Target: a mean nearest-neighbour distance of 3.076 Å, within 0.010 Å. Candidates: 9 crystals that contain caesium. Method: PET-OMat-S in UPET, one candidate per run. The mean atomic mass of every candidate is already known and is listed below.

```
candidate,mean atomic mass (u)
CsBC7 (Amm2),25.3
Cs5Ag3 (P3m1),123.5
CsRbPdIBr5 (Imm2),94.6
Cs2NaYCl6 (Fm-3m),59.0
CsLaS2 (R-3m),84.0
Cs2HfPCl (P-6m2),102.1
Cs2GaAuI6 (P4/mmm),129.4
Cs2LiYCl6 (Fm-3m),57.4
Cs2ScInBrCl5 (I4mm),68.3
```

Earlier results for crystals that contain caesium show that those with a higher mean atomic mass mostly have a larger mean nearest-neighbour distance. This guides the choice of candidates. The first candidate is CsRbPdIBr5. Its mean nearest-neighbour distance comes out as 2.836 Å. The value is too low. The candidate Cs2HfPCl has a higher mean atomic mass, 102.1 u, and its result is 3.076 Å. This matches 3.076 Å within the tolerance. The search ends here.